We wish to determine the pressure that brings the elastic constant C12 of ScAl3 (Cu3Au type) to 87.71 GPa, to within 3.00 GPa. The calculations are made in VASP with PBEsol. It should be kept in mind that runs are possible at 0, 5, 10, 15 and 20 GPa and at no other settings.

At 0 GPa, the calculated value is 45.12 GPa. With the first run at an end of the range and its result too low, the remaining candidates lie on one side. 10 GPa is run next and gives 72.58 GPa. A linear estimate from the last two runs places the target near 15.5 GPa. The closest setting we can use is 15 GPa, and there the result is 85.88 GPa. This meets the target of 87.71 GPa: at 15 GPa, the value is 85.88 GPa. In total, three runs were needed.